**Finding the pressure that gives YAl4BN6 (P3m1) a chosen lattice parameter a**

For YAl4BN6 (P3m1), we search for the pressure that gives a lattice parameter a of 3.08 Å within 0.01 Å. The calculations use PBE in VASP. Calculations are possible at 0, 3, 6 and 12 GPa and at no intermediate or further settings.

At 0 GPa, the first run yields 3.15 Å. The value so far is too high. Since pressure usually shortens the lattice parameters, the next run moves to 6 GPa, which gives 3.11 Å. A straight line through the last two runs reaches the target at about 10.5 GPa. The nearest available setting is 12 GPa, and it gives 3.08 Å. The value falls within the tolerance, and the search concludes here.